# Finding the biaxial strain in the (001) plane that gives CuSn4 (Ccce) a wanted in-plane stress

At which biaxial strain in the (001) plane does the in-plane stress of CuSn4 (Ccce) reach -1.1 GPa, within 0.2 GPa? This is answered with PBE calculations in GPAW 26.7.0. Only the following settings can be run: -2, -1, +1 and +2 %.

A first calculation at +2 % gives 1.5 GPa. So far the result is too high. From physics we know that more stretching needs more tensile stress. Following that, the next run is at +1 %, which gives 1.0 GPa. A linear estimate through the two latest runs points to about -3.2 %. Taking the nearest setting, -2 %, we obtain -1.9 GPa. From the last two results, a straight line meets the target at roughly -1.2 %. The run at -1 %, the closest available, gives -1.0 GPa. Since this lies within the tolerance, the setting is accepted and the search ends.